Searching among films with (11-20) faces for a given surface energy

Which of 12 films with (11-20) faces has a surface energy of 1.602 J/m², within 0.050 J/m²? To find out, the surface energy is calculated with EAM in LAMMPS for one candidate at a time. Each candidate has a mean nearest-neighbour distance known from earlier calculations. These values appear in the following table.

```
candidate      crystal structure   film  mean nearest-neighbour distance (Å)
Ag(11-20)                    hcp  7.3 Å                                 2.83
FeNi(11-20)              WC type  6.2 Å                                 2.43
AlNiCu(11-20)               P3m1  4.0 Å                                 2.52
TiAl4(11-20)                R-3m  5.9 Å                                 2.69
Al3Cu(11-20)                R-3m  4.3 Å                                 2.58
MgAl(11-20)                 R-3m  9.1 Å                                 2.79
FePd(11-20)                 R-3m  4.0 Å                                 2.55
AlCoNi(11-20)               P3m1  5.2 Å                                 2.45
AlCoCu(11-20)               P3m1  6.7 Å                                 2.52
NiAg(11-20)              WC type  9.6 Å                                 2.55
FeCu(11-20)                 R-3m  6.2 Å                                 2.50
FeMo2(11-20)           CdI2 type  8.7 Å                                 2.60
```

Previous results for films with (11-20) faces indicate that a larger mean nearest-neighbour distance mostly comes with a lower surface energy. Candidates are chosen with this in mind.

Calculated first, Al3Cu(11-20) has a surface energy of 1.231 J/m². Below the target as it is, this result calls for a crystal with a smaller mean nearest-neighbour distance. The choice falls on AlNiCu(11-20), with 2.52 Å, which gives 1.615 J/m². With this result inside the tolerance, the search among the crystals stops here.